The aim is to find the biaxial strain in its plane that brings the maximum zone-centre phonon frequency without LO shift of Bi2S3 (single layer) to 243.6 cm⁻¹ within 1.0 cm⁻¹, using PBEsol calculations performed in VASP. The available runs are restricted to the settings 0, +1.2, +2.4 and +3.6 %.

At 0 %, the first run yields 264.0 cm⁻¹. Because the initial run was made at the extreme setting and its value was too high, the search could continue in one direction only. At +1.2 % the value is 256.0 cm⁻¹.

A linear estimate from the last two runs places the target near +3.1 %. The closest setting available, +3.6 %, yields 243.1 cm⁻¹. This lies within the tolerance, and the search is complete after three runs.

All calculations are collected in the following table, in order of execution.

\begin{tabular}{lr}
\hline
strain (\%) & max. phonon at Γ, no LO shift (cm⁻¹) \\
\hline
0 & 264.0 \\
1.2 & 256.0 \\
3.6 & 243.1 \\
\hline
\end{tabular}